### Matching a target band gap among crystals that contain sulfur

The aim is to find, among 11 crystals that contain sulfur, one with a band gap of 0.44 eV, to within 0.09 eV. Candidates are calculated one after another with PBE+D3(BJ), using CP2K 2026.2. We already have the mean atomic mass for all candidates, as listed here.

```
candidate,structure,mean atomic mass (u)
Al2Tl2Se3S,P3m1,91.46
AlAgS2,P3m1,49.74
LaCuSO,P4/nmm,62.63
In2SeS,P3m1,85.17
Mg2SeS,P-4m2,39.91
Cs2ZnSeSO6,R3m,48.93
K2BaS2,P-3m1,55.93
Cd3Se2S,Cc,87.87
BiSI,Pnma,122.65
Sn2SeS3,Imm2,68.76
SeS3,P3_121,43.79
```

Earlier results for crystals that contain sulfur show that those with a higher mean atomic mass mostly have a smaller band gap. This guides the choice of the next candidate.

We start with AlAgS2. Its band gap comes out as 1.75 eV. The result is too high. We move to a crystal with a higher mean atomic mass, Cd3Se2S (87.87 u), which gives 0.70 eV. From the last two results, a straight line meets the target at a mean atomic mass of roughly 97.31 u. Among those left, Al2Tl2Se3S is nearest with 91.46 u, and its result is 0.46 eV. So this crystal meets the target 0.44 eV, and no further candidates need to be checked.